At what pressure does SiO2 (rutile) get a lattice parameter a of 4.1861 Å, within 0.0020 Å? Calculations with PBEsol in Quantum ESPRESSO answer that. Keep in mind that calculations could only be done for 0, 2, 4 and 8 GPa.

First try: 0 GPa, which gives 4.1965 Å.

The value so far is too high. Since pressure usually shortens the lattice parameters, the next setting to try is 4 GPa, which gave 4.1738 Å.

Linearly, the last two runs point to about 1.8 GPa. I used 2 GPa, the nearest setting, and got 4.1849 Å.

With that, the target is met within tolerance and no further runs are needed.